The aim is to find, among 15 crystals of space group Pc, one with a formation energy of -1.1646 eV/atom within 0.0700 eV/atom. Candidates are calculated one at a time with PBEsol in CP2K 2026.2.

The table below lists the mean nearest-neighbour distance for each candidate, taken from earlier calculations.

```
candidate     mean nearest-neighbour distance (Å)
TaNbP2                                     2.5185
KH2BrCl2O                                  1.7783
ZrSnS4                                     2.5771
SiGeO4                                     1.6787
Cd2Pb2TeSe2S                               2.8034
HfTiSe4                                    2.5114
HfVS4                                      2.3346
Li2ZnSnS4                                  2.3645
Sb4SeS                                     2.7300
Li2MnSnS4                                  2.3981
Bi4SeS                                     2.8508
TiSnS4                                     2.4705
ZrHfSe4                                    2.6706
HfVSe4                                     2.4693
SnSiO4                                     1.7489
```

Previous calculations on crystals of space group Pc show a tendency for the formation energy to be higher when the mean nearest-neighbour distance is larger, and this informs the selection.

The search begins with Cd2Pb2TeSe2S. Its formation energy is calculated as -0.4537 eV/atom.

The result exceeds the target, so the search turns to a smaller mean nearest-neighbour distance. With HfVS4, whose mean nearest-neighbour distance is 2.3346 Å, the value is -1.1681 eV/atom.

This lies within the tolerance of the target, and the crystal is the one looked for. The search ends after two runs.